Calculations with PBE in VASP are used to find the share of C replaced by B at which the net spin moment per atom of HgRu3C (Pm-3m) equals 0.177 μB to within 0.040 μB. Runs can only be made at the following settings: 0, 33.3, 66.7 and 100 %.

Starting at 33.3 %, the result is 0.271 μB. Since the value is too high and one run does not show the trend, the next run is at 100 %. Result: 0.336 μB. The value moved away from the target, so 0 %, on the opposite side, is run next. Result: 0.051 μB. The search stops here without a result inside the tolerance. The target, 0.177 μB, falls between the values from the neighbouring settings 0 % and 33.3 %. Setting 33.3 % gives the closest value, 0.271 μB. By linear interpolation, the target would be reached at about 19 %.